Which share of Cd replaced by Zn gives MnCdTe2 (P312) a net spin moment per atom of 1.117 μB, within 0.006 μB? To find out, we calculate the net spin moment per atom with PBE in GPAW 26.7.0 at several settings. We can carry out runs at 0, 33.3, 66.7 and 100 % and at no other settings.

At 0 %, the starting point, the result is 1.210 μB. An extreme setting was used first, and it produced a value above what we want. The search can only go one way from there. The next run, with 33.3 %, gives 1.165 μB. By a straight-line estimate from the two latest runs, we need about 69 %. The closest setting is 66.7 %, which gives 1.135 μB. The last two points, joined by a straight line, reach the target at about 87 %. At 100 %, the nearest setting, the result is 1.107 μB. Here the search cannot succeed. The target of 1.117 μB falls between the results for the adjacent settings 66.7 % and 100 %, and neither is within the tolerance. The nearer result belongs to 100 % and is 1.107 μB. A straight-line estimate puts the target at about 88 %.